Using PBEsol+D3(BJ) in SIESTA, we calculate the mean nearest-neighbour distance of 12 crystals of two elements in sequence until one reaches 1.93 Å within 0.03 Å.

Known values of mean atomic mass for the candidates are as follows.

| candidate | structure | mean atomic mass (u) |
|---|---|---|
| MgTe | wurtzite | 75.95 |
| GaSb | zinc blende | 95.74 |
| MgO | zinc blende | 20.15 |
| InTe | R3m | 121.21 |
| CuCl | wurtzite | 49.50 |
| CdF2 | rutile | 50.14 |
| BeO | wurtzite | 12.51 |
| SiS2 | I-42d | 30.74 |
| NaCl | rock salt | 29.22 |
| AlAs | wurtzite | 50.95 |
| GaN | zinc blende | 41.87 |
| ZnO | P4_2/mnm | 40.69 |

Earlier results for crystals of two elements show that a higher mean atomic mass mostly goes with a larger mean nearest-neighbour distance, which guides the choice of candidates. We start with BeO, which gives 1.64 Å. Since the value lies below the target, we choose ZnO, a crystal with a higher mean atomic mass (40.69 u). It returns 1.93 Å. This is the crystal sought, and the search ends after two runs.